Volume per atom of Fe3Co (R-3m) as a function of strain along [11-20] under uniaxial stress

For Fe3Co (R-3m), the strain along [11-20] under uniaxial stress that gives a volume per atom of 10.61 Å³ within 0.01 Å³ is determined with PET-OMat-S, using UPET 0.3.1. Runs are restricted to -0.5, 0, +0.5 and +1 %.

At 0 %, a value of 10.66 Å³ is obtained in the first run. The value obtained so far is too high. Since stretching a crystal usually gives it more volume, -0.5 % was run next, and 10.61 Å³ was obtained. This is within the tolerance, and the search ends after two runs.